Biaxial strain in the (001) plane as a handle on the band gap of TiWO5 (Pmc2_1)

The question is at which biaxial strain in the (001) plane the band gap of TiWO5 (Pmc2_1) reaches 2.19 eV, within 0.02 eV. I answered it with PBE calculations in VASP. For reference, the setup only allows runs at -2, -1, 0, +1 and +2 %.

The first run, at −1 %, gives 2.34 eV. The value is above the target, but a single run doesn't show the direction. A second run at −2 % gives 2.41 eV.

The linear estimate from the last two runs is about +1.1 %. I used the nearest available setting, +1 %, and got 2.18 eV. This one is inside the tolerance, which ends the search.